### Which of the crystals that contain lithium has the mean nearest-neighbour distance we want

Which of 12 crystals that contain lithium has a mean nearest-neighbour distance of 2.504 Å, within 0.020 Å? To find out, we run PBE+D3(BJ) calculations in SIESTA, one candidate per run. The table gives the mean atomic mass for all the candidates, known beforehand.

```
candidate      structure  mean atomic mass (u)
NaLi3Br4           Pm-3m                 45.43
Li5BrCl4          I4/mmm                 25.64
LiBr           NiAs type                 43.42
LiBr           CsCl type                 43.42
Ba2NaLiAs2         P-62m                 75.74
LiBr           rock salt                 43.42
SrLi2SnS4          I-42m                 43.56
LiCl           rock salt                 21.20
LiAgGeS3            P2_1                 47.27
NaLiBr2           P4/mmm                 47.43
Li3Bi              Fm-3m                 57.45
Li2Te       antifluorite                 47.16
```

We can lean on earlier results here. For crystals that contain lithium, a higher mean atomic mass mostly comes with a larger mean nearest-neighbour distance.

Starting with NaLi3Br4, we get a mean nearest-neighbour distance of 2.779 Å.

The result exceeds the target, and the search turns to a lower mean atomic mass. The choice is Li5BrCl4, at 25.64 u, which yields 2.502 Å.

So the search is over, since this crystal is the one being looked for.